The aim is to identify which of 8 crystals that contain hafnium has an electronic permittivity of 4.5, within 0.1. The electronic permittivity is calculated for one candidate at a time, using r2SCAN+D3(BJ)-ATM in the unnamed code. Earlier calculations provide the band gap for every candidate, as summarised in the following table.

\begin{tabular}{lrr}
\hline
candidate & structure & band gap (eV) \\
\hline
HfS2 & P2\_1/c & 1.2 \\
HfZn2SiO6 & R3 & 4.2 \\
HfZnO3 & R-3 & 4.6 \\
ZrHfO4 & I-4m2 & 4.6 \\
HfTiO4 & I4\_1md & 2.8 \\
HfGeO4 & F-43m & 5.2 \\
Ba2HfTiO6 & Fm-3m & 2.9 \\
HfZn2SnO6 & R3 & 3.1 \\
\hline
\end{tabular}

Earlier results for crystals that contain hafnium show that those with a larger band gap mostly have a lower electronic permittivity. This relation is used to guide the choice of candidates. For HfTiO4, the first crystal considered, the calculation gives 5.6. Being above the target, this result points to a crystal with a larger band gap. HfZn2SnO6, whose band gap is 3.1 eV, gives 4.3. A straight line through the last two results places the target at a band gap of about 3.1 eV. Of the remaining candidates, Ba2HfTiO6 comes closest, at 2.9 eV, and gives 5.0. After three runs, the workflow stops with no result in the required range. The selection rule, applied to the values computed so far, indicates a band gap between 2.9 eV and 3.1 eV for the wanted crystal. None of the candidates not yet computed lies in this range. The value closest to it is 4.3, obtained for HfZn2SnO6.